For TiVSi2 (Cmmm), the volume per atom is to be brought to 13.66 Å³, within 0.01 Å³, by varying the strain along [001] under uniaxial stress. Calculations with r2SCAN in GPAW 26.7.0 supply the values. No setting other than -1.5, 0, +1.5 and +3 % is available for a run.

Run one is made at +1.5 % and gives 13.71 Å³. So far the result is too high. It is known that stretching a crystal usually gives it more volume. The search therefore moves to -1.5 %, which gives 13.61 Å³. A straight line through the last two runs reaches the target at about 0.0 %. The nearest available setting is 0 %, which gives 13.66 Å³. This is within the tolerance, and the search ends.

All runs are collected in the following table, in chronological order.

| strain (%) | volume per atom (Å³) |
|---|---|
| 1.5 | 13.71 |
| -1.5 | 13.61 |
| 0 | 13.66 |